At which biaxial strain in the (0001) plane does the density of Sc4InN5 (R-3m) reach 5.190 g/cm³, within 0.010 g/cm³? I answer this with PET-OMAD-S calculations in UPET. Runs are available at -1.5, -0.75, 0, +0.75 and +1.5 % and at no other settings.

Starting at 0 %, I get 5.300 g/cm³.

So far the result is too high. Because stretching a crystal usually lowers its density, the next run used +0.75 %. It gives 5.241 g/cm³.

Fitting a straight line to the last two runs, I expect the target near +1.40 %. The run at +1.5 %, the nearest option, gives 5.184 g/cm³.

The value is close enough to 5.190 g/cm³, so I end the search after three runs.

Below are the runs described above, listed from first to last.

\begin{tabular}{lr}
\hline
strain (\%) & density (g/cm³) \\
\hline
0 & 5.300 \\
0.75 & 5.241 \\
1.5 & 5.184 \\
\hline
\end{tabular}